### Which pressure gives SnPbSeO2 (I4mm) the density of states near the Fermi level we want

At what pressure does the density of states near the Fermi level of SnPbSeO2 (I4mm) come to 0.370 states/eV per atom, to within 0.006 states/eV per atom? I looked for it with PBEsol, run in VASP. Any run would have to use one of 0, 3, 6 and 9 GPa.

The first run, at 9 GPa, gives 0.296 states/eV per atom. Since the first run already used a setting at the end of the range, there was nowhere to go but back. Its value had been too low. I moved to 6 GPa. That run gives 0.325 states/eV per atom. Drawing a straight line through the last two points puts the target near 1.3 GPa. The nearest setting I can use is 0 GPa. It gives 0.411 states/eV per atom. A linear estimate through the last two runs points to about 2.9 GPa. 3 GPa is the nearest setting available, and it gives 0.367 states/eV per atom. This one is within the tolerance. The search is finished.